**Searching crystals of space group P4/mmm for a desired minimum direct gap**

Among 12 crystals of space group P4/mmm, we look for one with a minimum direct gap of 3.845 eV, within 0.100 eV, calculating the minimum direct gap with PBE in CP2K for one candidate at a time.

The following table collects the formation energy for each candidate, as obtained in earlier calculations.

| candidate | formation energy (eV/atom) |
|---|---|
| Sr3Zr2PbO9 | -2.6913 |
| BaCdF4 | -2.9596 |
| LuAl2BiO6 | -2.4632 |
| TiSiPb2O6 | -2.0472 |
| CsRbAu2 | -0.2535 |
| Al3InN4 | -0.6801 |
| LaAl2BiO6 | -2.5619 |
| BaSr2Ti3O9 | -3.1311 |
| CaZrSeO2 | -2.5007 |
| Tl2SnPbI6 | -0.6510 |
| BaCaF4 | -3.8415 |
| ScNbPb2O6 | -2.2630 |

Among crystals of space group P4/mmm, a higher formation energy has mostly gone together with a smaller minimum direct gap in earlier results. This trend guides which candidate we try next.

For TiSiPb2O6, the first candidate, we obtain 1.369 eV. The value lies below the target, so we move to BaCaF4, whose lower formation energy of -3.8415 eV/atom should help. It gives 6.328 eV. A linear estimate from the two latest results points to a formation energy around -2.9431 eV/atom, and BaCdF4 (-2.9596 eV/atom) is the nearest candidate still left. It gives 3.859 eV. This meets the target of 3.845 eV within the tolerance, so the search ends with this crystal.